Which of the crystals that contain lithium has the mean nearest-neighbour distance we need

This search covers 10 crystals that contain lithium and looks for a mean nearest-neighbour distance of 2.606 Å within 0.030 Å, using MACE-MPA-0 as implemented in MACE 0.3.16 for one candidate after another. The table below lists the mean atomic mass of each candidate, which is already known.

| candidate | structure | mean atomic mass (u) |
|---|---|---|
| LiGdSe2 | R-3m | 80.53 |
| Li2AgP | Cmcm | 38.18 |
| Li4SiCO6 | C2 | 13.65 |
| LiTa2HO6 | R3 | 46.58 |
| LiAgIr2O6 | R3 | 59.52 |
| Li2TaNbO6 | Fm-3m | 38.37 |
| CaLi4Ta4PbO14 | Cmmm | 50.95 |
| Li2ZnGeO4 | C2/m | 26.99 |
| LiLaCdP2 | Pmmm | 64.04 |
| LiSbO3 | R-3 | 35.34 |

A useful guide for crystals that contain lithium: in earlier results, a higher mean atomic mass mostly came with a larger mean nearest-neighbour distance. We choose candidates with this in mind.

1. Our first calculation is for LiAgIr2O6: 2.005 Å.
2. Too low. The next candidate is LiGdSe2, with a higher mean atomic mass of 80.53 u, and it gives 2.869 Å.
3. The result is above the target. We move to a lower mean atomic mass and pick LiLaCdP2 (64.04 u), which gives 2.624 Å.

That is within the tolerance, so this is the crystal we were looking for.